Among 12 crystals of four elements, we calculate the mean nearest-neighbour distance of one candidate at a time with SevenNet-l3i5 in SevenNet 0.13.0, looking for one within 0.030 Å of 2.259 Å.

What we already know is the mean atomic mass of each crystal:

| candidate | mean atomic mass (u) |
|---|---|
| La2HfNiO6 (P4/mmm) | 61 |
| Sr2TiBiSe6 (P4/mmm) | 91 |
| Li2ZnCdF6 (R3) | 31 |
| KLaRu2O6 (Imm2) | 48 |
| Si2Ge3Sn2C (Cmm2) | 65 |
| CoRuSiGe (P2_1) | 65 |
| Na3LiNb4O12 (R3) | 32 |
| Sc2Ni2N3Cl3 (P-6m2) | 36 |
| Ga2In2As3P (R3m) | 78 |
| InCuC2O6 (R-3) | 30 |
| LuScTi2O7 (C2) | 39 |
| Y2VGaO7 (Cm) | 37 |

Previous results give us a rule of thumb for crystals of four elements. When their mean atomic mass is higher, their mean nearest-neighbour distance is mostly larger too, and this guides the choice.

The first candidate is Ga2In2As3P, with a mean nearest-neighbour distance of 2.532 Å. The value lies above the target. A crystal with a lower mean atomic mass should help, so La2HfNiO6 (61 u) is next, giving 2.134 Å. That is too low, so the next pick has a higher mean atomic mass: Si2Ge3Sn2C, at 65 u. It gives 2.267 Å. That matches the target of 2.259 Å, so this crystal is the one the search was after.